At which thickness of a film with (010) faces does the work function of NbWSi4 (Cmmm) reach 4.312 eV, within 0.004 eV? This is answered with PBE calculations in VASP. The available settings are 4, 8, 12.1 and 16.1 Å. Runs at other values are not possible.

A first calculation at 4 Å gives 4.428 eV. First run: extreme setting, value too high. Only the settings on one side remain, so 8 Å comes next. Result: 4.319 eV. Not far enough yet. The next setting, 12.1 Å, lies further in the same direction and gives 4.309 eV. With 4.309 eV at 12.1 Å, the target is met. In total three runs were made.